At which share of Ir replaced by Ru does the Debye temperature of Ir (fcc) reach 540.2 K, within 5.0 K? I answered this with PET-OMAD-S calculations in UPET. I have 0, 25, 50, 75 and 100 % to choose from when setting up runs, and nothing in between.

Starting at 0 %, I get 462.1 K. The next run uses 50 % and gives 520.5 K. I chose it because the first run, made at the extreme setting, gave a result that was too low, so only settings on one side were left.

Drawing a straight line through the last two results puts the target near 67 %. So next is 75 %, giving 542.5 K. Done: 75 % gives 542.5 K, which is within tolerance, after three runs in total.